**Films with (10-10) faces with a prescribed surface energy**

Which of 11 films with (10-10) faces reaches a surface energy of 1.893 J/m², within 0.050 J/m²? Each candidate is calculated in turn with MACE-MPA-0+D3(BJ) in MACE. Earlier calculations give the mean nearest-neighbour distance of each candidate, as listed in the table below.

```
candidate          crystal structure    film  mean nearest-neighbour distance (Å)
MgS(10-10)                    P6_3mc   7.0 Å                               2.3883
ZnO(10-10)                  wurtzite   8.5 Å                               1.9289
ScInO3(10-10)               P6_3/mmc   9.0 Å                               2.0754
ScAl2Ga3N6(10-10)               P31m   4.8 Å                               1.8616
LaCuO2(10-10)                   R-3m   7.8 Å                               1.9000
Sc2GaInO6(10-10)               P-3m1   5.8 Å                               2.0111
InCuO2(10-10)                   R-3m   5.7 Å                               1.8909
MgZnCdTe3(10-10)              P6_3mc   3.9 Å                               2.6861
GaN(10-10)                  wurtzite   8.3 Å                               1.8803
Al3GaIn2N6(10-10)               P31m   4.9 Å                               1.8959
MgZn5O6(10-10)                  P31m  14.6 Å                               1.9598
```

For films with (10-10) faces, earlier results show that a larger mean nearest-neighbour distance mostly goes with a lower surface energy, and this guides the choice.

The calculation for InCuO2(10-10), taken first, yields 1.403 J/m². Since the result is too low, ScAl2Ga3N6(10-10) is taken next, with its smaller mean nearest-neighbour distance of 1.8616 Å. It gives 2.231 J/m². Too high. Moving to a larger mean nearest-neighbour distance, the next candidate is GaN(10-10) (1.8803 Å), which gives 1.887 J/m². This is the crystal in question, and no further candidates need be examined.